It is asked at which biaxial strain in the (001) plane the mean nearest-neighbour distance of Ga2InSbAs2 (Imm2) reaches 2.5564 Å, within 0.0010 Å. The question is answered by calculations with PET-OMat-S in UPET 0.3.1. The settings open to calculation are restricted to -2, -1, 0, +1 and +2 %.

The search is begun at −1 %, where 2.5530 Å is obtained. The value obtained so far is too low. Since stretching a crystal usually moves its atoms apart, the next run is made at 0 %, which gives 2.5604 Å. The target of 2.5564 Å lies between the results for the neighbouring settings −1 % and 0 %, but neither result falls within the tolerance. The closest is obtained at −1 %, with 2.5530 Å. A linear interpolation between the two results reaches the target at about −0.5 %.